The aim is to establish, by SCAN+rVV10 calculations in VASP 6.6.1, the biaxial strain in its plane at which the ionisation energy of Sn4TeSe3 (single layer) equals 4.748 eV to within 0.020 eV. The crystal structures were relaxed beforehand with HSE06. Calculations can only be run at the following settings: 0, +0.75, +1.5 and +2.25 %.

Starting at 0 %, the value obtained is 4.496 eV.
The initial run was made at a limit of the range, and its value is below the target. With only one side left to explore, the next run is +0.75 %. The result is 4.604 eV.
The last two runs, joined by a straight line, point to about +1.75 %. The run at +1.5 %, the nearest available, gives 4.702 eV.
The change was in the right direction but insufficient, so we went on to +2.25 %, which gives 4.797 eV.
The search ends without a match. Settings +1.5 % and +2.25 % are adjacent and bracket the target of 4.748 eV, yet both fall outside tolerance. +1.5 % comes closest with 4.702 eV, and linear interpolation places the target at roughly +1.86 %.

All calculations referred to above are set out below in the order performed.

| strain (%) | ionisation energy (eV) |
|---|---|
| 0 | 4.496 |
| 0.75 | 4.604 |
| 1.5 | 4.702 |
| 2.25 | 4.797 |